Here the target is a band gap of 4.890 eV, within 0.100 eV. There are 10 crystals with the wurtzite structure to choose from. We work through them one at a time with SCAN in GPAW 26.7.0.

Below is the mean nearest-neighbour distance for each candidate. These values come from earlier calculations.

```
candidate  mean nearest-neighbour distance (Å)
SnC                                     2.1778
InP                                     2.5463
MgO                                     1.9683
SiGe                                    2.3957
AlN                                     1.8883
AgI                                     2.8413
BeTe                                    2.4397
ZnS                                     2.3237
BeSe                                    2.2322
MgTe                                    2.7959
```

We use a rule from earlier results for crystals with the wurtzite structure. A larger mean nearest-neighbour distance usually comes with a smaller band gap. This guides the choice. InP comes first. Its band gap is 1.045 eV. This is below the target. Next comes AlN, whose mean nearest-neighbour distance is smaller: 1.8883 Å. It gives 4.936 eV. The search ends here. This crystal is the one.